The strain along [100] under uniaxial stress is sought at which Zn2GeSnN4 (Pc) has a uniaxial stress of 5.6 GPa (tolerance 0.5 GPa). Runs are done with PBEsol in VASP. The search is confined to -2, -1, +1 and +2 %, since runs are possible at these settings only.

The first run, at -1 %, gives -2.7 GPa. The result so far is too low, and more stretching needs more tensile stress. On that basis the search continues with +1 %, which returns 2.7 GPa.

A straight line through the last two runs reaches the target at about +2.1 %. The nearest available setting, +2 %, gives 5.5 GPa. That meets the target of 5.6 GPa within the set tolerance, so no further runs are needed.